## Search of crystals that contain lanthanum for a wanted volume per atom

For 14 crystals that contain lanthanum, the aim was to find one with a volume per atom of 12.1 Å³, within 1.0 Å³. The volume per atom was obtained one candidate at a time, with PET-MAD-S 1.6 in UPET 0.3.1.

Known values of the mean atomic mass for all candidates are listed below.

\begin{tabular}{lrr}
\hline
candidate & structure & mean atomic mass (u) \\
\hline
LiLaCu2P2 & P-3m1 & 55.8 \\
LaNbO4 & P-4m2 & 49.3 \\
LaTiSi2 & Pmc2\_1 & 60.7 \\
La3Pt3Sb4 & I-43d & 148.9 \\
La2AsClF2 & P4mm & 71.0 \\
LaFe2P2 & I4/mmm & 62.5 \\
Cs2LaTlCl6 & Fm-3m & 82.2 \\
La2Pd3IrSi4 & P4mm & 90.2 \\
LaYCF & R-3m & 64.7 \\
KLaZr2O6 & I-42m & 45.6 \\
NaLaZn3CdP4 & Pm & 59.4 \\
La2VMoN4 & P-6m2 & 60.1 \\
NaCaLaI6 & P312 & 107.0 \\
NaLaW2O8 & I-4 & 54.8 \\
\hline
\end{tabular}

Among crystals that contain lanthanum, earlier results indicate that the volume per atom is mostly larger where the mean atomic mass is higher. This served as a guide in the search.

A value of 20.4 Å³ was obtained for La2AsClF2, the first candidate. The result exceeded the target, and LaNbO4, whose mean atomic mass was 49.3 u, was chosen for its lower mean atomic mass. It gave 12.5 Å³. This lies within the tolerance, and the search was stopped after two runs, with this crystal as the result.